For TiWO5 (Pmn2_1), the question was at which biaxial strain in the (100) plane its effective hole mass would equal 2.17 mₑ, to within 0.02 mₑ. Runs with PBE in VASP were made to answer it. Runs were possible at -1.5, -0.75, 0, +0.75 and +1.5 % and at no intermediate or further settings.

The first value obtained, at 0 %, was 2.33 mₑ. The value lay above the target, but one run did not indicate the direction of change. A second run at −0.75 % gave 2.25 mₑ.

A straight line through the last two runs reached the target at about −1.50 %. The nearest available setting was −1.5 %, which gave 2.18 mₑ. This met the target within the tolerance, which concluded the search.

The table below collects every run from this section, in the order in which they were performed.

```
strain (%)  hole mass (mₑ)
0                     2.33
−0.75                 2.25
−1.5                  2.18
```